Goal: find, among 14 crystals that contain oxygen, a crystal whose band gap is within 0.20 eV of 4.92 eV. The band gap of each candidate is calculated separately with r2SCAN+rVV10 in the unnamed plane-wave code. Already available is the mean atomic mass of every candidate, as shown below.

```
candidate     structure  mean atomic mass (u)
AgO              P2_1/c                    62
K2O        antifluorite                    31
LiNbO3              R-3                    30
LiGaO2             R-3m                    27
HfO2           fluorite                    70
LiAlO2             R-3m                    16
HfO2               Pnma                    70
LaAlO3             R-3c                    43
SnO              Pmn2_1                    67
TiO2           P4_2/mnm                    27
Li2O       antifluorite                    10
MgO           rock salt                    20
ScOF             P2_1/c                    27
TiO2             P2_1/c                    27
```

Earlier results show a trend for crystals that contain oxygen. Those whose mean atomic mass is higher mostly have a smaller band gap, and this guides the selection.

First, K2O is calculated. Its band gap is 2.22 eV. To bring the value up, Li2O is chosen for its lower mean atomic mass of 10 u. It yields 5.72 eV. A straight line through the last two results puts the target at a mean atomic mass of about 15 u. Of the remaining crystals, LiAlO2 comes nearest (16 u) and gives 7.51 eV. The result for LiAlO2 departs from the expected trend, which shows that the mean atomic mass is only a rough guide. The search proceeds. To bring the value down, LiNbO3 is chosen for its higher mean atomic mass of 30 u. It yields 4.42 eV. Too low. Next is LiGaO2, whose mean atomic mass is lower at 27 u. Result: 4.91 eV. This crystal meets the target of 4.92 eV, and the search stops here.